## Screening crystals that contain gallium for a target formation energy

Among 15 crystals that contain gallium, we seek one whose formation energy equals −2.00 eV/atom within 0.10 eV/atom, evaluating the candidates one after another with r2SCAN+rVV10 in the unnamed code. Earlier calculations provide the volume per atom for every candidate, as summarised below.

| candidate | structure | volume per atom (Å³) |
|---|---|---|
| GaNi7P2 | I4/mmm | 11.304 |
| Ga2Se3 | Pnma | 25.854 |
| Sc3AlGa4O12 | P1 | 11.187 |
| GaIn3O6 | R3 | 11.789 |
| Ga6AsN5 | R32 | 15.210 |
| Ga3SbAsP | Imm2 | 23.512 |
| GaTlSeS | P-6m2 | 25.892 |
| GaSe | P-6m2 | 24.530 |
| Sc2GaInO6 | R3 | 11.284 |
| Ga3SeS2 | C2/m | 22.642 |
| Ga2CuS4 | P-3m1 | 19.555 |
| LaGaBi2O6 | R3 | 14.578 |
| GaIn5As2P4 | P1 | 25.326 |
| ScAl3Ga4O12 | P1 | 10.316 |
| GaAu5P | P4/mmm | 17.524 |

For crystals that contain gallium, earlier results indicate that the formation energy is mostly higher where the volume per atom is larger, and the search made use of this.

For the first candidate, Sc3AlGa4O12, the calculation gives −2.89 eV/atom. The result is below the target, so Ga6AsN5, with a larger volume per atom of 15.210 Å³, is calculated next and gives −0.11 eV/atom. From the last two results, a linear estimate suggests a volume per atom of about 12.475 Å³. Among the remaining crystals, GaIn3O6 (11.789 Å³) lies nearest and gives −1.94 eV/atom. Since this result lies within the tolerance, the crystal is the one sought, and no further candidates were needed.